Finding the right pressure for a chosen lattice parameter c in AlGaIn2S6 (P-6m2)

At which pressure does the lattice parameter c of AlGaIn2S6 (P-6m2) reach 15.3152 Å, within 0.0060 Å? Calculations with PET-OMAD-S in UPET 0.3.1 can answer this. Runs were possible at a fixed set of settings only. These were 0, 0.5, 1 and 2 GPa.

The search begins at 0.5 GPa, with a result of 15.2800 Å. The search tries 0 GPa next and gets 15.3128 Å. The reason for this choice is simple. The value was too low, and pressure usually shortens the lattice parameters. That is within the tolerance, and the search ends.